We want to find the biaxial strain in the (001) plane at which SrClF (P4/nmm) attains a birefringence of -0.0143, to within 0.0006. This is done with a series of calculations using PBEsol in VASP. The settings available for the runs are limited to -2.4, -1.2, 0, +1.2 and +2.4 %.

Starting at +2.4 %, we obtain -0.0131.

The first run already used a setting at one end of the available range, and its value came out too high. Only settings on one side of it are therefore left to try, so the search moves on to +1.2 %, which gives -0.0163.

In the end, no setting qualifies. The target of -0.0143 falls between the results for the adjacent settings +1.2 % and +2.4 %, and both lie outside the tolerance. The closest result belongs to +2.4 %, namely -0.0131, and linear interpolation between the two indicates that the target would be met at about +1.9 %.